The aim is to find, among 12 crystals that contain tin, a crystal whose mean nearest-neighbour distance equals 2.72 Å to within 0.03 Å. Candidates are evaluated successively by PBEsol calculations with Quantum ESPRESSO. The mean atomic mass of each candidate, already known, is listed below.

| candidate | structure | mean atomic mass (u) |
|---|---|---|
| BaHf2SnO6 | Pmm2 | 70.9 |
| Si3Sn2Pb3 | R3m | 117.9 |
| K2Hg3Sn2S8 | C2 | 78.3 |
| SiGe4SnN8 | R3m | 39.2 |
| Sn2Pb4Sb2O13 | Imm2 | 72.3 |
| Hg2GeSnSb3P | P1 | 123.6 |
| Ti2SnPb3O9 | P4mm | 65.3 |
| SnPbTeO2 | I4mm | 97.1 |
| CuAu3Sn4 | P-3m1 | 141.2 |
| Ba3Sn2O7 | I4/mmm | 63.5 |
| Ge6SnPb | P3m1 | 95.2 |
| Si3Sn3P8 | P-6 | 49.2 |

Among crystals that contain tin, previous calculations indicate that a higher mean atomic mass generally accompanies a larger mean nearest-neighbour distance, and the selection is made accordingly.

The search starts with Sn2Pb4Sb2O13, which gives 2.08 Å.

This result is too low, so a crystal with a higher mean atomic mass is chosen next: CuAu3Sn4, with a mean atomic mass of 141.2 u. It gives 2.71 Å.

This identifies the crystal sought, and no further candidates need to be examined.